For Mn3Co2Ni (P4/mmm), we look for the biaxial strain in the (001) plane at which the density equals 7.81 g/cm³ to within 0.01 g/cm³. Each run uses PET-OMat-S in UPET 0.3.1. Runs are possible only at -1.6, -0.8, 0, +0.8 and +1.6 %, so the answer is limited to these settings.

A first run at 0 % yields 7.93 g/cm³. So far the result is too high. It is known that stretching a crystal usually lowers its density. This points to +1.6 % as the next setting, which yields 7.81 g/cm³. With this, the target is met and the search is complete.